# Step by step: choosing the biaxial strain in the (0001) plane for a wanted volume per atom in TaS2 (R3m)

Using optB88-vdW in VASP, we will search for the biaxial strain in the (0001) plane at which the volume per atom of TaS2 (R3m) comes to 19.656 Å³, allowing a deviation of 0.070 Å³. For this question, the allowed settings are -2, -1, 0, +1 and +2 %. A run at any other setting is not possible.

The first calculation, at -2 %, gives 19.122 Å³. So far the value is too low. Since stretching a crystal usually gives it more volume, the next setting should lie on the side this points to, so we try -1 %. It gives 19.457 Å³. Using a straight line through the two latest results, the estimate is about -0.4 %. The closest setting we can use is 0 %, and it yields 19.791 Å³. Here no available setting hits the target. Between -1 % and 0 %, two neighbours, the results fall on either side of 19.656 Å³, and both miss the tolerance. The nearest result comes from 0 %: 19.791 Å³. A straight-line estimate puts the target at about -0.4 %.